GPAW 26.7.0 calculations with PBE guide the search. The target is a density of 3.92 g/cm³ for Cs4HBr2F (Cmmm), within 0.01 g/cm³. We vary the biaxial strain in the (010) plane. The runs exist for -3.6, -2.4, -1.2 and 0 %, and for no other settings.

The search starts at 0 %, with a result of 3.87 g/cm³.

Our current result is too low. Because stretching a crystal usually lowers its density, we choose -1.2 % next. That run gives 3.92 g/cm³.

We are within the tolerance now, and the search stops after two runs.